Which of 10 sheets that contain tellurium has an electron affinity within 0.03 eV of 4.27 eV? Candidates are calculated one by one with HSE06 in VASP. The crystal structures were relaxed with PBE+D3(BJ) before these calculations. The table lists the band gap of each candidate, taken from earlier calculations.

| candidate | form | band gap (eV) |
|---|---|---|
| Sb2TeSeS | single layer | 1.06 |
| CrGeTe3 | single layer | 0.99 |
| BiSb3Te5Se | 2 layers | 0.60 |
| GaGeTe | single layer | 1.59 |
| BiSb3Te4Se2 | single layer | 1.07 |
| BiSb3Te6 | 3 layers | 0.51 |
| ZnPTe3 | single layer | 1.21 |
| WMoTe4 | single layer | 1.65 |
| GaInTe2 | single layer | 2.19 |
| W2TeSe3 | 2 layers | 1.52 |

The candidates are sheets that contain tellurium. For such sheets that contain tellurium, earlier results link a larger band gap with a smaller electron affinity in most cases. The choice relies on this link.

Starting with WMoTe4, the result is 3.44 eV. The result is too low, so the next candidate has a smaller band gap: BiSb3Te6, at 0.51 eV. It gives 4.26 eV. This is within the tolerance. The search ends after two runs with this crystal.